Which pressure gives Si5SnC6 (P3m1) the lattice parameter a we want?

Using PBEsol in VASP, I look for the pressure at which the lattice parameter a of Si5SnC6 (P3m1) equals 3.1094 Å, within 0.0030 Å. Keep in mind that the calculations cover just 0, 5, 10 and 15 GPa. Values in between were not computed.

The first calculation is at 0 GPa. It gives 3.1592 Å. With the value too high, I look at what we know: pressure usually shortens the lattice parameters. This points me to 10 GPa, and that run gives 3.1108 Å. Close enough: the search finishes here, after two runs in total.